### Finding a crystal with a set maximum atomic spin moment among crystals that contain sulfur

Which of 11 crystals that contain sulfur has a maximum atomic spin moment of 2.883 μB, within 0.100 μB? The maximum atomic spin moment is calculated with LDA in CP2K 2026.2, one candidate at a time. Structures were relaxed beforehand with PBEsol. For every candidate, the density of states near the Fermi level is already available from previous calculations and is listed below.

```
candidate  structure  DOS within 0.2 eV of the Fermi level (states/eV per atom)
CrGe2S3         Immm                                                       0.26
KMnCu3S4       P-43m                                                       0.55
MnFeSeS          R3m                                                       0.49
MnCu2SnS4      I-42m                                                       0.15
CoCu2SnS4      I-42m                                                       0.51
Y2Cr2S3O3      P-4m2                                                       0.36
NaVS2            R3m                                                       1.03
Co3Sn2SeS        R3m                                                       0.62
La2MnNiS6      Fm-3m                                                       0.36
TiCr3S6           R3                                                       0.38
Co3Si2SeS        R3m                                                       0.66
```

Guide for the choice: in earlier results for crystals that contain sulfur, the maximum atomic spin moment was mostly smaller where the density of states near the Fermi level was higher.

NaVS2 comes first and gives 2.135 μB. The result is below the target. We move to a lower density of states near the Fermi level and take Co3Sn2SeS (0.62 states/eV per atom), which gives 0.210 μB. Co3Sn2SeS breaks the rule of thumb: its result lies further from the target, so more than the density of states near the Fermi level plays a part. Since that is too low, MnCu2SnS4, with a lower density of states near the Fermi level of 0.15 states/eV per atom, is next. Result: 4.371 μB. Too high, so next comes a crystal with a higher density of states near the Fermi level: TiCr3S6, at 0.38 states/eV per atom. It gives 2.572 μB. Since that is too low, Y2Cr2S3O3, with a lower density of states near the Fermi level of 0.36 states/eV per atom, is next. Result: 2.853 μB. That is the crystal sought. Search complete after five runs.